## Looking for the right mean nearest-neighbour distance among crystals of space group C2

Here the goal is a mean nearest-neighbour distance of 2.233 Å, to within 0.010 Å, and the candidates are 12 crystals of space group C2. Using SevenNet-l3i5 in SevenNet, we calculate them one at a time. Each candidate's mean atomic mass is known in advance, as the table shows:

| candidate | mean atomic mass (u) |
|---|---|
| Li4YVO6 | 21.97 |
| In4SeS5 | 69.86 |
| B3SbO6 | 25.02 |
| Li4YNbO6 | 25.46 |
| Zr2HfTiS6O2 | 52.76 |
| KLiNb2O6 | 32.78 |
| Li4ZrTiO6 | 21.90 |
| Li4YTaO6 | 32.80 |
| YSc4InN6 | 38.97 |
| SiGe3S8 | 41.87 |
| K4IrRuO6 | 45.47 |
| MgGa2Se2S2 | 55.12 |

Earlier results for crystals of space group C2 offer a useful guide: those with a higher mean atomic mass mostly have a larger mean nearest-neighbour distance as well.

The first candidate is Li4YNbO6, with a mean nearest-neighbour distance of 2.075 Å. That is too low, so the next pick has a higher mean atomic mass: Li4YTaO6, at 32.80 u. It gives 2.064 Å. Contrary to the rule of thumb, Li4YTaO6 takes us further from the target. The mean atomic mass is clearly not the whole story, but the search continues. Since the value falls short, we look for a higher mean atomic mass and choose SiGe3S8, with 41.87 u. Its result is 2.194 Å. Drawing a straight line through the last two points suggests a mean atomic mass of roughly 44.59 u. The nearest remaining candidate is K4IrRuO6 (45.47 u), which gives 2.234 Å. That settles it: this crystal is the one we were after.